At which thickness of a film with (110) faces does the band gap of SiS2 (I-42d) reach 2.625 eV, within 0.002 eV? Calculations with TPSS in VASP answer this. These calculations use structures that had already been relaxed with PBE. Keep in mind that the crystal can be computed at 7.6, 9.5, 11.4 and 13.4 Å only.

Starting at 7.6 Å, we obtain 2.510 eV. Next comes 11.4 Å, which gives 2.625 eV. It is chosen because the first run, made at the extreme setting, gave a value that was too low, so only settings on the opposite side are left to try. This meets the target of 2.625 eV within the tolerance, and the search ends.